For GaPO4 (P3_121), we search for the share of Ga replaced by Al that gives a lattice parameter c of 11.175 Å, with a tolerance of 0.002 Å. The calculations use PBE in VASP 6.6.1. Runs can only be done at the following settings: 0, 33.3, 66.7 and 100 %.

We start at 0 % and get 11.256 Å.

The first run used the setting at one end of the range, and its result was already too high. That leaves only the settings on one side, so the next run uses 66.7 %, which gives 11.175 Å. That is close enough to 11.175 Å, and the search ends after two runs.